**Selecting crystals that contain titanium by their Young's modulus**

Among 11 crystals that contain titanium, we searched for one with a Young's modulus of 228.51 GPa to within 7.00 GPa. Each candidate was calculated in turn with PET-OMat-S as implemented in UPET 0.3.1.

Earlier calculations provide the volume per atom for every candidate. These values are given in the following table.

```
candidate   structure  volume per atom (Å³)
Ti2NiW         P4/mmm                  14.9
HfTi3CN3          R3m                  10.3
Ti3TaC4         P-43m                  13.5
Sr2TiNbO6      P4/mmm                  13.0
HfTiSi2Ge2         C2                  16.2
Ti2CuAg          P4mm                  15.7
Ti2VCr2N5          Cm                   9.1
TiInN2         P4/mmm                  11.5
TiV2C            Cmcm                  11.6
ZrTiTa2Co8       P3m1                  12.8
TiNi4As2     P4_2/mnm                  12.9
```

Earlier results for crystals that contain titanium show that those with a larger volume per atom mostly have a lower Young's modulus. This trend guides the choice of candidates.

1. The first calculation, for HfTi3CN3, gave 397.30 GPa.
2. The value was too high. The next candidate, Ti2NiW, has a larger volume per atom of 14.9 Å³, and it gave 141.21 GPa.
3. From the last two results, a linear estimate puts the target at a volume per atom of roughly 13.3 Å³. Among those left, Ti3TaC4 is nearest with 13.5 Å³. It yielded 147.52 GPa.
4. Since the value was below the target, we chose a crystal with a smaller volume per atom. The choice was TiInN2, at 11.5 Å³, which gave 235.46 GPa.

It is therefore the crystal that was looked for. The search required four runs.